Which of 14 sheets that contain chlorine has an ionisation energy of 7.29 eV, within 0.09 eV? We calculated the ionisation energy with PBE in GPAW, one candidate at a time.

As a starting point, the table below lists the band gap of each candidate as obtained in earlier calculations.

```
candidate     band gap (eV)
CdCl2                   3.9
Zn2CdHgCl8              2.8
ZnCd2Cl6                4.0
GaCl3                   3.8
AgPb4ClO4               2.9
PbCl2                   3.0
TiCdBr5Cl               1.5
ZnHgCl4                 2.6
MgZnCd2Cl8              4.1
CaHgCl4                 2.7
In2ICl                  2.0
Zn3SiGe2Cl18            2.4
GeSnCl4                 2.4
Ca2ZnCl6                4.3
```

Earlier results for sheets that contain chlorine show that those with a larger band gap mostly have a higher ionisation energy. This trend was used to guide the choice among the candidates.

The first candidate, ZnCd2Cl6, gives an ionisation energy of 7.93 eV. Since the result is too high, GaCl3, whose band gap is smaller at 3.8 eV, was calculated next, giving 8.00 eV. The result for GaCl3 runs counter to the rule of thumb, and the band gap therefore cannot be the only consideration. As the result exceeds the target, we turned to a crystal with a smaller band gap, namely AgPb4ClO4 (2.9 eV), which yields 5.68 eV. As the result falls short of the target, we turned to a crystal with a larger band gap, namely PbCl2 (3.0 eV), which yields 7.34 eV. As this value matches the target within the tolerance, the search ends with this crystal, after four runs in total.